The aim was to find which of 11 films with (010) faces had an electron affinity of 3.7 eV, within 0.1 eV. The electron affinity was calculated for one candidate at a time with PBEsol in GPAW 26.7.0. For reference, the candidates' band gaps from earlier calculations were as follows.

<table>
<tr><th>candidate</th><th>crystal structure</th><th>film</th><th>band gap (eV)</th></tr>
<tr><td>YVPb2O6(010)</td><td>Amm2</td><td>12.4 Å</td><td>1.973</td></tr>
<tr><td>GeSnN2(010)</td><td>Ima2</td><td>3.8 Å</td><td>0.875</td></tr>
<tr><td>ZnCd2Hg2S5(010)</td><td>Cm</td><td>8.1 Å</td><td>1.323</td></tr>
<tr><td>AlIn3As2P2(010)</td><td>Cm</td><td>6.2 Å</td><td>0.428</td></tr>
<tr><td>BiSbSe3(010)</td><td>Cc</td><td>7.5 Å</td><td>1.013</td></tr>
<tr><td>Sr2BrCl3(010)</td><td>–</td><td>13 Å, Br at the surface</td><td>4.498</td></tr>
<tr><td>InAlN2(010)</td><td>Pna2_1</td><td>13.3 Å</td><td>1.325</td></tr>
<tr><td>ZrSiN2F2(010)</td><td>Fdd2</td><td>7.4 Å</td><td>2.707</td></tr>
<tr><td>AlGaInSb3(010)</td><td>Imm2</td><td>8.9 Å</td><td>0.648</td></tr>
<tr><td>LiC(010)</td><td>Immm</td><td>4.8 Å</td><td>3.393</td></tr>
<tr><td>Ga3InP4(010)</td><td>Cm</td><td>3.9 Å</td><td>1.847</td></tr>
</table>

Earlier results for films with (010) faces showed that those with a larger band gap mostly had a smaller electron affinity. This trend guided the choice of candidates.

The search began with BiSbSe3(010), which gave 4.1 eV. Since the value exceeded the target, Ga3InP4(010) was chosen for its larger band gap of 1.847 eV. Its result was 3.6 eV. This was the crystal sought, and the search for 3.7 eV ended after two runs.